## Screening crystals that contain ruthenium for a target density of states near the Fermi level

Which of these 9 crystals that contain ruthenium has a density of states near the Fermi level of 0.51 states/eV per atom, within 0.03 states/eV per atom? The density of states near the Fermi level is calculated with PBEsol in the unnamed code, one candidate at a time.

To guide the choice, the mean atomic mass is known for all candidates:

```
candidate,structure,mean atomic mass (u)
Co2RuMo,P4/mmm,79
Al2CuRu,P4/mmm,55
Co4Ru,C2/m,67
TiNb2Ru3,P4/mmm,89
Be2PtRu,P4/mmm,79
CoRuB2,I-4m2,45
AlRu7,I4/mmm,92
NbGa2Ru,I-4m2,83
TaRu2Sn,Heusler,125
```

In earlier results for crystals that contain ruthenium, the ones with a higher mean atomic mass mostly had a higher density of states near the Fermi level as well. This serves as a guide for the search.

Starting with TaRu2Sn, the calculation gives 1.14 states/eV per atom. To bring the value down, a crystal with a lower mean atomic mass is needed. TiNb2Ru3, with a mean atomic mass of 89 u, gives 0.94 states/eV per atom. That is too high, so the next candidate has a lower mean atomic mass: Co4Ru, with 67 u. It gives 1.49 states/eV per atom. The result for Co4Ru moved away from the target, against the rule of thumb, so the mean atomic mass is not all that counts. The search goes on. Since the result is above the target, a crystal with a lower mean atomic mass comes next. CoRuB2, at 45 u, gives 0.51 states/eV per atom. That matches 0.51 states/eV per atom within the tolerance, so this crystal is the one sought, found after four runs.